### A target longitudinal speed of sound among crystals of three elements

Which of 11 crystals of three elements has a longitudinal speed of sound of 3.1 km/s, within 0.1 km/s, is determined by calculating the longitudinal speed of sound for one candidate at a time with PW91 in SIESTA.

Known values of mean atomic mass for all candidates are given in the following table.

| candidate | structure | mean atomic mass (u) |
|---|---|---|
| TaInO2 | P-6m2 | 81.94 |
| KAgCl2 | P-3m1 | 54.47 |
| LiLaAg2 | P4/mmm | 90.40 |
| LuGaIn2 | P4/mmm | 118.58 |
| GaH2F | P4/mmm | 22.68 |
| TlBiTe2 | R-3m | 167.14 |
| LiNbO3 | R3c | 29.57 |
| InH2F | P4/mmm | 33.96 |
| ScInO3 | R3c | 41.55 |
| GaAlSb2 | P3m1 | 85.06 |
| Hg2SeS | R3m | 128.05 |

Earlier results for crystals of three elements show that those with a higher mean atomic mass mostly have a lower longitudinal speed of sound. For crystals of three elements, this is used to guide the choice.

For LiLaAg2, the first candidate, a longitudinal speed of sound of 3.3 km/s is obtained.

As the last value lies above the target, LuGaIn2, with a higher mean atomic mass of 118.58 u, follows. It yields 3.3 km/s.

With the result too high, Hg2SeS is calculated next, as its mean atomic mass of 128.05 u is higher. The value obtained is 3.1 km/s.

This crystal is therefore the one sought, and the search ends after three runs.